Goal: find, among 14 crystals of space group P6_3/mmc, a crystal whose volume per atom is 21.558 Å³ within 0.700 Å³. Calculations use optB88-vdW in CP2K 2026.2, one candidate at a time. Candidates and their known mean atomic mass:

\begin{tabular}{lr}
\hline
candidate & mean atomic mass (u) \\
\hline
Ti2CS & 35.0 \\
MoTe2 & 117.0 \\
Al & 27.0 \\
RuSe2 & 86.3 \\
LiH & 4.0 \\
LiTaTe2 & 110.8 \\
Hf2CS & 100.3 \\
Hf2PbC & 144.0 \\
K3Sb & 59.8 \\
Ti3AlGe2 & 52.6 \\
WSe2 & 113.9 \\
MgAg2 & 80.0 \\
AlCuO2 & 30.6 \\
Si & 28.1 \\
\hline
\end{tabular}

Among crystals of space group P6_3/mmc, a higher mean atomic mass has mostly gone with a larger volume per atom in earlier results, so the choice is made with that in mind.

MgAg2 is calculated first and gives 20.032 Å³. The result lies below the target, so the search moves to a higher mean atomic mass. RuSe2, at 86.3 u, gives 21.230 Å³. Found it. This crystal meets the tolerance after two runs.